### Matching a target volume per atom among crystals that contain cadmium

Among 11 crystals that contain cadmium, a crystal with a volume per atom of 13.483 Å³, within 0.700 Å³, was sought. Candidates were calculated one after another with PBE in the unnamed plane-wave code.

The known values of mean atomic mass for the candidates were:

```
candidate           mean atomic mass (u)
CdHg4TeSe4 (Imm2)                  135.8
CdPb2Cl6 (I4/mmm)                   82.2
Zn2Cd2Te3Se (R3m)                  102.2
Cd5SeS4 (R3m)                       76.9
Cd3Te2Se (Cm)                      111.9
CdCu2GeSe4 (I-42m)                  78.5
CaCdF4 (P4/mmm)                     38.1
MgZnCd2O4 (Amm2)                    47.3
In3TlCdAs4Se (R3m)                 104.0
Ca3CdCu2O6 (P2/m)                   38.0
CdS (P3m1)                          72.2
```

The choice of candidates followed earlier results for crystals that contain cadmium, in which a higher mean atomic mass mostly came with a larger volume per atom. Cd5SeS4 was calculated first and gave 26.732 Å³. The result exceeded the target, and Ca3CdCu2O6, whose mean atomic mass was 38.0 u, was chosen for its lower mean atomic mass. It gave 12.937 Å³. With this result, the crystal that had been sought was found after two runs.